The task is to find the strain along [0001] under uniaxial stress that gives Li2TiWO6 (R3) a band gap of 4.229 eV within 0.005 eV. Each run is an HSE06 calculation in VASP. Before these calculations, the structures had been relaxed with PBE. Runs are restricted to the following settings: -2.4, -1.2, 0, +1.2 and +2.4 %.

A first calculation at 0 % returns 4.206 eV. That is too low, and one run does not show which way to go, so the second run is at +2.4 %. It gives 4.261 eV. A straight line through the last two runs reaches the target at about +1.0 %. The nearest available setting is +1.2 %, which gives 4.232 eV. The value is acceptably close to 4.229 eV, so no further runs are needed.

The runs from the description above, listed in the order they were done:

```
strain (%)  band gap (eV)
0                   4.206
2.4                 4.261
1.2                 4.232
```